## Finding the biaxial strain in the (001) plane that gives Al2In5N7 (C2) a chosen strain normal to the plane

Our goal is a strain normal to the plane of -0.918 % for Al2In5N7 (C2), within 0.200 %, and the setting we can change is the biaxial strain in the (001) plane. We find it by running PBEsol calculations in VASP. To answer this, we work with a short list of settings: -1.6, -0.8, +0.8 and +1.6 %. No other settings can be used for the runs.

Our first calculation is at -1.6 %, and the result is 1.645 %. The value so far is too high. We know that a crystal that is stretched in a plane usually gets thinner across it, so the next setting should lie on the side this points to. We try +0.8 %, which gives -0.831 %. Because this is within the tolerance, the search is finished after two runs.